# Finding the biaxial strain in the (0001) plane that gives TiZn2 (P6_3/mmc) a target strain normal to the plane

For TiZn2 (P6_3/mmc), the biaxial strain in the (0001) plane is varied until the strain normal to the plane reaches 2.0 % within 0.2 %. All runs use PBEsol in GPAW. The workflow accepts -3, -1.5, +1.5 and +3 % as settings and no others.

A first calculation at -1.5 % gives 0.9 %. The result is too low, and because a crystal that is stretched in a plane usually gets thinner across it, the search moves to -3 %. This run gives 2.0 %. That lies within the tolerance, which ends the search.